At which share of Ti replaced by V does the net spin moment per atom of TiO2 (Pbca) reach 0.291 μB, within 0.010 μB? We answer this with HSE06 calculations in the unnamed code. All crystal structures had been relaxed with r2SCAN before these calculations. Calculations exist for 37.5, 50, 87.5 and 100 % and for no other settings.

First run: 37.5 %, giving 0.125 μB. The first run used an end setting and gave a value that was too low. Only settings on one side remain. The next is 50 %, which gives 0.167 μB. From the last two runs, a straight line hits the target at roughly 87 %. At 87.5 %, the closest setting, the result is 0.292 μB. The result meets the tolerance. We stop here.